**Matching a target bulk modulus within a set of crystals of space group R3m that contain nitrogen**

The goal is a bulk modulus of 88.8 GPa, within 5.0 GPa, among 8 crystals of space group R3m that contain nitrogen. The candidates are calculated one by one with MACE-MPA-0 in MACE 0.3.16. Earlier calculations already give the formation energy of each candidate, as listed in the table below.

| candidate | formation energy (eV/atom) |
|---|---|
| Al4AsP2N | -0.560 |
| Y2ScAlN4 | -1.518 |
| YSc3AlN5 | -1.680 |
| Zr3Ti4N7 | -1.718 |
| AlIn3Sb3N | -0.036 |
| In5P4N | -0.084 |
| Al4Ga4As3PN4 | -0.363 |
| Al2PN | -0.781 |

Earlier results for crystals of space group R3m that contain nitrogen show that those with a higher formation energy mostly have a lower bulk modulus, and this guides which candidate to try next.

The search begins with In5P4N, at 71.3 GPa. Below target. A candidate with a lower formation energy is taken: Al4Ga4As3PN4, formation energy = -0.363 eV/atom, giving 86.3 GPa. This is the crystal we were looking for, so the search ends here, after two runs.